Screening crystals of three elements by density of states near the Fermi level

We have 15 crystals of three elements and want the one whose density of states near the Fermi level is 0.52 states/eV per atom, give or take 0.02 states/eV per atom. Using r2SCAN in VASP, we compute the density of states near the Fermi level candidate by candidate. The geometries come from an earlier relaxation with rev-vdW-DF2.

The table below gives the mean atomic mass of each candidate, which is known beforehand.

| candidate | structure | mean atomic mass (u) |
|---|---|---|
| Hf2Si3C5 | R3m | 50.13 |
| PtReS4 | P2/m | 84.92 |
| ReMoS4 | P-6m2 | 68.40 |
| CuSnO2 | Pm | 53.56 |
| ReTeS | P-6m2 | 115.29 |
| CdSnS2 | P4/nmm | 73.81 |
| TiSnTe4 | P3m1 | 112.83 |
| PtTeSe | P3m1 | 133.88 |
| SiSnC2 | Pmm2 | 42.70 |
| B2SbN | P-3m1 | 39.35 |
| PtSnTe4 | P2/m | 137.36 |
| CrPSe3 | C2/m | 63.98 |
| NbPtS4 | P2/m | 69.37 |
| MoBiI | P-6m2 | 143.94 |
| TaWS4 | P-6m2 | 82.17 |

We can use a trend from earlier results. For crystals of three elements, the density of states near the Fermi level is mostly higher where the mean atomic mass is higher.

1. Our first calculation, for ReMoS4, gives 0.39 states/eV per atom.
2. The value is too low. Going to a higher mean atomic mass, the next candidate is PtReS4 at 84.92 u, giving 0.51 states/eV per atom.

So this is the crystal we wanted, and the search ends here.